Screening crystals that contain arsenic by maximum zone-centre phonon frequency without LO shift

The task is to find which of 10 crystals that contain arsenic has a maximum zone-centre phonon frequency without LO shift of 629.2 cm⁻¹, within 20.0 cm⁻¹. The maximum zone-centre phonon frequency without LO shift is calculated for one candidate at a time, with PBEsol in VASP.

The table below shows the bulk modulus for each candidate. These values come from earlier calculations.

| candidate | bulk modulus (GPa) |
|---|---|
| BaLiAs (P-6m2) | 37.52 |
| Al2B3As2P3 (Imm2) | 115.74 |
| LiAsSe2 (C2/m) | 30.44 |
| Al3Ga3AsP5 (P3m1) | 83.02 |
| Ga4B2Sb3As3 (P3m1) | 67.08 |
| GaIn2Sb2As (I-4m2) | 49.31 |
| GaBAs2 (R3m) | 91.82 |
| BAsC2 (Pmm2) | 229.63 |
| GaIn2As2P (P-4m2) | 62.70 |
| AlGaInAs3 (P3m1) | 63.68 |

Earlier results for crystals that contain arsenic show a trend. Those with a higher bulk modulus mostly have a higher maximum zone-centre phonon frequency without LO shift. This guides the choice. The rule applies only to crystals that contain arsenic.

GaIn2As2P is calculated first. Its maximum zone-centre phonon frequency without LO shift is 325.3 cm⁻¹.

Too low. The next pick is Al2B3As2P3, whose bulk modulus is higher, at 115.74 GPa. The result is 687.2 cm⁻¹.

The last two results define a straight line. It reaches the target at a bulk modulus of roughly 107.24 GPa. GaBAs2, at 91.82 GPa, is the nearest remaining crystal. It yields 638.6 cm⁻¹.

This is the crystal sought. The search is complete.